This section finds the pressure at which Na4SrTe2F2 (P4/mmm) has a minimum direct gap of 0.737 eV, within 0.020 eV. The runs use r2SCAN+D4 in VASP. These calculations start from structures relaxed with r2SCAN+D3(BJ). The calculations cover only the settings 0, 1, 2 and 4 GPa.

Starting at 0 GPa, the value is 1.071 eV. Too high a result at the end of the range leaves only one direction open. The first run gave such a result. The next run therefore uses 1 GPa. It yields 0.828 eV. This is closer, but still short of the target. The next run goes on to 2 GPa. It gives 0.735 eV. This lies close enough to the target of 0.737 eV. The search stops after three runs. By interpolation between the runs, 0.737 eV itself would lie at about 1.98 GPa.

All runs described above are collected in the following table. They appear in the order of calculation.

| pressure (GPa) | minimum direct gap (eV) |
|---|---|
| 0 | 1.071 |
| 1 | 0.828 |
| 2 | 0.735 |